The pressure at which Mg4Ga2O7 (P6_3/mmc) reaches a target mean nearest-neighbour distance

To find the pressure giving Mg4Ga2O7 (P6_3/mmc) a mean nearest-neighbour distance of 1.92 Å (tolerance 0.01 Å), a series of PBEsol calculations was carried out in VASP. Results can only be obtained for 0, 4, 8 and 16 GPa.

At 0 GPa, the first calculation gives 1.96 Å.
At this stage the result is too high. It is known that pressure usually brings the atoms closer together, so the search moved to 8 GPa, which gave 1.92 Å.
That is close enough to the target of 1.92 Å, and the search stops after two runs.